Finding the wanted transverse speed of sound among crystals of space group P2/m

You want to know which of 9 crystals of space group P2/m comes to a transverse speed of sound of 2.21 km/s, give or take 0.10 km/s. I work through them one at a time with PBE in the unnamed code. The mean nearest-neighbour distance of each candidate is known from earlier calculations and appears in the table below.

```
candidate	mean nearest-neighbour distance (Å)
Mg3CdO4	2.1659
Si3GeO8	1.8023
Sc5InN6	2.2461
TiSi3O8	1.8105
Ca3Mg3N4	2.1414
SiGe3O8	1.8536
Sr3Mg3N4	2.2051
Ca4SnPbO8	2.2141
TaVW2	2.7129
```

The choice follows a trend from earlier results for crystals of space group P2/m: a larger mean nearest-neighbour distance mostly comes with a lower transverse speed of sound.

I start with Mg3CdO4, which gives 4.15 km/s. The value is too high. Next is TaVW2, with a larger mean nearest-neighbour distance of 2.7129 Å, and it gives 2.19 km/s. This lies within the tolerance, so the search ends with this crystal after two runs.